## Finding the share of N replaced by As that gives BN (zinc blende) a target volume per atom

At which share of N replaced by As does the volume per atom of BN (zinc blende) reach 7.667 Å³, within 0.400 Å³? This is answered here by calculations with PBEsol in VASP 6.6.1. For reference, the available settings are 0, 25, 50, 75 and 100 %, and no others.

We begin at 50 %, which gives 9.451 Å³. That lies too high. To see how the value responds, a second run follows at 75 %, giving 11.417 Å³. A linear estimate from the last two runs puts the target near 27 %. The closest setting that can be used is 25 %, and it gives 7.680 Å³. That is close enough to the target of 7.667 Å³, and the search stops here.